The task is to find, among 9 crystals that contain iron, one whose transverse speed of sound is 2.84 km/s within 0.03 km/s. The transverse speed of sound comes from MACE-MPA-0 calculations in MACE, run for one candidate at a time.

The mean atomic mass is already known for every candidate and is listed below.

| candidate | mean atomic mass (u) |
|---|---|
| CdFeCo2 (P4/mmm) | 72 |
| Al3Fe4 (I4/mmm) | 43 |
| MnFeCo3Ni3 (P4mm) | 58 |
| Fe3NiN (Pm-3m) | 48 |
| Fe3CoNi6Pt2 (Pm) | 81 |
| AlFe3C (Pm-3m) | 41 |
| FeNi2Rh (P3m1) | 69 |
| CaMg9FeCo (P-6m2) | 31 |
| AlFeNiRu (F-43m) | 61 |

Earlier results for crystals that contain iron show that those with a higher mean atomic mass mostly have a lower transverse speed of sound. That guides the choice of the next candidate.

For MnFeCo3Ni3, the first candidate, the result is 3.14 km/s. Too high. The next candidate is FeNi2Rh, whose mean atomic mass is higher at 69 u, and it gives 2.83 km/s. The value is acceptably close to 2.84 km/s, which makes this crystal the answer.